### Which biaxial strain in the (0001) plane brings Ni3Pt (R-3m) to the wanted mean nearest-neighbour distance

The question was at which biaxial strain in the (0001) plane the mean nearest-neighbour distance of Ni3Pt (R-3m) reaches 2.4591 Å, within 0.0006 Å. I answered it with PBEsol calculations in VASP. The setup allows runs at -2.25, -1.5, -0.75 and 0 %, but not at any other setting.

Starting at -1.5 %, the calculation gave 2.4632 Å.

With the current value too high, and given that stretching a crystal usually moves its atoms apart, the sensible next step was -2.25 %. It produced 2.4589 Å.

This lands close enough to the target of 2.4591 Å, and the search ended after two runs.

For exactly 2.4591 Å, interpolating between the runs suggests roughly -2.215 %.